Our task is to find the strain along [100] under uniaxial stress for which the minimum direct gap of HfTiSi2S8 (I-4m2) comes to 1.12 eV, allowing a deviation of 0.01 eV. The calculations are done with rev-vdW-DF2 in VASP. The available settings are -2.25, -1.5, -0.75 and 0 %. Any answer therefore has to be one of these values.

A first run at 0 % returns 1.09 eV.

With the starting setting at one extreme and its result too low, the remaining options all lay in one direction. Following that direction, −0.75 % was run next and gave 1.12 eV.

The value is within the tolerance, which completes the search after two runs.